Among 14 selenium-doped crystals, I searched for one with a substitution energy within 0.20 eV of 0.88 eV, calculating the candidates one at a time with PBEsol in VASP.

I start from the changes in volume per atom obtained in earlier calculations, which the table below gives for each candidate.

<table>
<tr><th>candidate</th><th>crystal structure</th><th>defect</th><th>change in volume (%)</th></tr>
<tr><td>Ca3GeO</td><td>Pm-3m</td><td>Se-doped, cell of 40 atoms</td><td>5.8</td></tr>
<tr><td>Sc4In3N7</td><td>C2/m</td><td>Se-doped, cell of 28 atoms</td><td>5.3</td></tr>
<tr><td>ZnSiP2</td><td>R3m</td><td>Se-doped, cell of 28 atoms</td><td>1.2</td></tr>
<tr><td>KB6</td><td>Pm-3m</td><td>Se-doped, cell of 28 atoms</td><td>4.9</td></tr>
<tr><td>Li3ClO</td><td>Pm-3m</td><td>Se-doped, cell of 40 atoms</td><td>1.0</td></tr>
<tr><td>Rb3Sb</td><td>P6_3/mmc</td><td>Se-doped, cell of 24 atoms</td><td>−0.7</td></tr>
<tr><td>CdHgS2</td><td>P6_3mc</td><td>Se-doped, cell of 32 atoms</td><td>0.8</td></tr>
<tr><td>CuAgS</td><td>Pnma</td><td>Se-doped, cell of 24 atoms</td><td>0.9</td></tr>
<tr><td>Nb2CS</td><td>P6_3/mmc</td><td>Se-doped, cell of 32 atoms</td><td>0.9</td></tr>
<tr><td>Si3Bi2O9</td><td>P6_3/m</td><td>Se-doped, cell of 28 atoms</td><td>8.2</td></tr>
<tr><td>LaIrP</td><td>I4_1md</td><td>Se-doped, cell of 30 atoms</td><td>0.8</td></tr>
<tr><td>PdTe</td><td>NiAs type</td><td>Se-doped, cell of 32 atoms</td><td>−0.9</td></tr>
<tr><td>ZrHfN2</td><td>P4/mmm</td><td>Se-doped, cell of 32 atoms</td><td>4.3</td></tr>
<tr><td>TaNbN2</td><td>Pmm2</td><td>Se-doped, cell of 24 atoms</td><td>5.3</td></tr>
</table>

For selenium-doped crystals, earlier results indicate that a larger change in volume per atom mostly goes with a higher substitution energy, and I chose the candidates with this in mind. The first candidate is Se-doped Li3ClO, and its substitution energy comes out as 2.84 eV. The result lies above the target, so the next candidate was Se-doped PdTe, with a smaller change in volume per atom of −0.9 %. Its result is 0.27 eV. A straight line through the last two results puts the target at a change in volume per atom of about −0.4 %. Of the remaining candidates, Se-doped Rb3Sb comes closest (−0.7 %), and it gives −1.09 eV. The result for Se-doped Rb3Sb moved away from the target, against the rule of thumb, so the change in volume per atom is not all that counts. I continue the search. Since the result is too low, the next candidate has a larger change in volume per atom. I chose Se-doped Nb2CS (0.9 %), which gives 0.82 eV. This crystal meets the target of 0.88 eV, and I ended the search here.